# Setting the lattice parameter a of LiNbO3 (R3c) by adjusting the pressure

We want the pressure at which LiNbO3 (R3c) has a lattice parameter a of 5.05 Å, give or take 0.01 Å, and find it with PBEsol in Quantum ESPRESSO 7.5. We can run calculations at 0, 1.5, 3 and 6 GPa and at no other settings.

Starting at 0 GPa, the result is 5.13 Å.
So far the result is too high, and we know that pressure usually shortens the lattice parameters. That points to 3 GPa as the next setting. It gives 5.09 Å.
On a straight line through the two most recent points, the target would be met at about 6.0 GPa. The closest available setting, 6 GPa, gives 5.05 Å.
That is within the tolerance, and the search is complete.